Tuning the band gap of WMoSe2S2 (P-6m2) by biaxial strain in the (0001) plane

The aim is to find the biaxial strain in the (0001) plane at which the band gap of WMoSe2S2 (P-6m2) reaches 0.49 eV, within 0.02 eV. Calculations with PBE+D3(BJ) in the unnamed code answer this. Runs were possible only at the settings -1, -0.5, 0, +0.5 and +1 %.

A first calculation at 0 % returns 0.58 eV. This is too high. One run does not show which direction to go, so a second run is made at -1 %. It gives 0.79 eV. A linear estimate from the last two points puts the target near +0.43 %. We run at +0.5 %, the closest setting available. The result is 0.48 eV. This is close enough to the target value of 0.49 eV. The search therefore ends.